### Which of the crystals of space group R3m that contain sulfur has the wanted effective hole mass

Candidates: 17 crystals of space group R3m that contain sulfur. Wanted: an effective hole mass of 0.56 mₑ, tolerance 0.01 mₑ. The effective hole mass is computed candidate by candidate with PBEsol in VASP. The minimum direct gap of each candidate is known from earlier calculations. The table below lists them.

```
candidate,minimum direct gap (eV)
Al4CdAs4S,1.444
MgBe3Se2S2,2.519
Mg5Se4S,2.529
Ga2CS,1.083
MgZn3CdS5,1.620
CdSnS2,1.302
SnPbSeS,1.481
Cd7Se2S5,0.544
VCu3SeS3,1.350
MgCd3Se2S2,0.816
MgZn3SeS3,1.585
Mg7Se3S4,2.619
MgCd3Se3S,0.832
Mg5Te4S,1.792
Cd5Hg2S7,0.349
Be3HgSe2S2,0.444
ZnAl4As4S,1.279
```

The search relies on earlier results for crystals of space group R3m that contain sulfur. In these, the effective hole mass is mostly larger where the minimum direct gap is larger.

1. MgCd3Se2S2 is calculated first. It gives 0.28 mₑ.
2. The value is too low, so the search moves to a larger minimum direct gap. Mg5Te4S has 1.792 eV, and its result is 0.47 mₑ.
3. The two latest results on a straight line point to a minimum direct gap near 2.254 eV. Of the remaining crystals, MgBe3Se2S2 is closest, with 2.519 eV. It gives 0.56 mₑ.

This is the crystal that was looked for. The search ends here.